Using r2SCAN0 in VASP, we search for the pressure that gives ZnSiN2 (P3m1) a minimum direct gap of 2.93 eV, within 0.01 eV. Before these calculations, the structures were relaxed with a different method, PBE. Only the settings 0, 3, 6 and 9 GPa were available for the calculations.

At 6 GPa, the first calculation gives 3.03 eV. That is too high, and one run does not tell us which way to go, so a second run follows at 0 GPa. It gives 2.83 eV. Going by a straight line through the last two runs, the target lies at about 3.0 GPa. So the next run is at 3 GPa, the nearest possible setting, which gives 2.93 eV. Since the result now agrees with the target within the tolerance, no further runs are needed.